The search asks which of 12 crystals that contain gallium has a Young's modulus of 91 GPa, within 4 GPa. The Young's modulus is calculated with PET-OMat-S in UPET 0.3.1, one candidate at a time. The following table lists the candidates together with their volume per atom, which earlier calculations had already provided.

```
candidate    structure  volume per atom (Å³)
HfTiGa4           Pmmm                17.119
GaCo3SnS2         R-3m                14.873
Al5GaSb3P3          Cm                25.348
Ga4FeIr3         Im-3m                13.768
Al2GaSb2As          Pm                27.872
EuGa2Se2S2          Pm                25.436
Ga3In4AsP6          Cm                24.353
AlGaInTe3         C2/m                27.824
Mg3Zn3Ga4N8         C2                12.222
Al2Ga3P4N          R3m                18.953
Ga4SbAs2N         Pmm2                21.434
Li2ScGaO4         C2/m                 9.828
```

In earlier results for crystals that contain gallium, a lower Young's modulus mostly appears together with a larger volume per atom, and the search used this relation to decide which candidates to calculate.

The search starts with Ga4FeIr3, whose Young's modulus comes out at 219 GPa.

The result is too high. A crystal with a larger volume per atom is chosen next, namely Al2GaSb2As, with 27.872 Å³, and the calculation gives 77 GPa.

According to a linear estimate based on the last two results, a volume per atom of about 26.481 Å³ should meet the target. Of the remaining candidates, EuGa2Se2S2 lies closest at 25.436 Å³, and the calculation returns 48 GPa.

The result for EuGa2Se2S2 moved away from the target, against the rule of thumb, which shows that the volume per atom is not all that matters. The search continues from here. Being below the target, this calls for a smaller volume per atom. The next candidate is therefore Al2Ga3P4N, whose volume per atom of 18.953 Å³ leads to 117 GPa.

Drawing a straight line through the two most recent results places the target near a volume per atom of 21.396 Å³. The nearest remaining candidate is Ga4SbAs2N (21.434 Å³), which yields 91 GPa.

This crystal is the one that was looked for, and the search stopped here.